I search 12 crystals that contain chlorine for a band gap of 3.786 eV, within 0.200 eV. Each candidate gets its own PBEsol calculation in FLEUR MaX-R8.1. I start from the known mean atomic mass of the candidates, listed here.

| candidate | mean atomic mass (u) |
|---|---|
| NaCl (rock salt) | 29.22 |
| Cs2TeCl6 (Fm-3m) | 67.35 |
| Cu4I3Cl (P-43m) | 83.79 |
| K2SnCl6 (Fm-3m) | 45.51 |
| RbKCl2 (P4/mmm) | 48.87 |
| PbBiClO2 (Cmcm) | 96.73 |
| Li2HCl (P4/mmm) | 12.58 |
| Cs2TlBiCl6 (Fm-3m) | 89.19 |
| Li5NCl2 (R-3m) | 14.95 |
| LuCl3 (P6_3/m) | 70.33 |
| Bi2I2NCl (P-4m2) | 120.20 |
| Cs2SnPbCl6 (P4/mmm) | 80.44 |

Earlier results for crystals that contain chlorine show that those with a higher mean atomic mass mostly have a smaller band gap, and I use that to guide the choice.

The first candidate is Cs2TlBiCl6, with a band gap of 1.748 eV.

The value is too low. Next is K2SnCl6, with a lower mean atomic mass of 45.51 u, and it gives 2.336 eV.

That is too low, so I take a crystal with a lower mean atomic mass next: Li2HCl, whose mean atomic mass is 12.58 u. It gives 3.661 eV.

This meets the target 3.786 eV within the tolerance, and the search ends with this crystal.